Which of 11 crystals that contain germanium has a transverse speed of sound of 4.9 km/s, within 0.1 km/s? Each candidate is calculated in turn. The calculations use r2SCAN in the unnamed code.

Earlier calculations give the mean nearest-neighbour distance of each candidate. The table lists them.

<table>
<tr><th>candidate</th><th>mean nearest-neighbour distance (Å)</th></tr>
<tr><td>Si2Ge3Sn (P3m1)</td><td>2.4328</td></tr>
<tr><td>GeO2 (rutile)</td><td>1.8772</td></tr>
<tr><td>GeSn (P2_1)</td><td>2.5870</td></tr>
<tr><td>Ge5Sn3 (P-43m)</td><td>2.5593</td></tr>
<tr><td>Si7Ge (P-43m)</td><td>2.3642</td></tr>
<tr><td>IrGe (C2/m)</td><td>2.4979</td></tr>
<tr><td>GeSn2C (P-4m2)</td><td>2.3620</td></tr>
<tr><td>Sr4GeSnO8 (C2/m)</td><td>2.0900</td></tr>
<tr><td>TiPtGe (half-Heusler)</td><td>2.5752</td></tr>
<tr><td>Cd2Ge (antifluorite)</td><td>2.8276</td></tr>
<tr><td>Ge3N4 (I-43d)</td><td>1.8455</td></tr>
</table>

Earlier results cover crystals that contain germanium. In them, a lower transverse speed of sound usually accompanies a larger mean nearest-neighbour distance. That trend guides which candidate comes next.

The opening candidate is TiPtGe, with a result of 2.6 km/s.

That is too low. The next candidate has a smaller mean nearest-neighbour distance. It is GeO2, with a mean nearest-neighbour distance of 1.8772 Å. It gives 4.9 km/s.

The match is found. The search ends here, after two runs.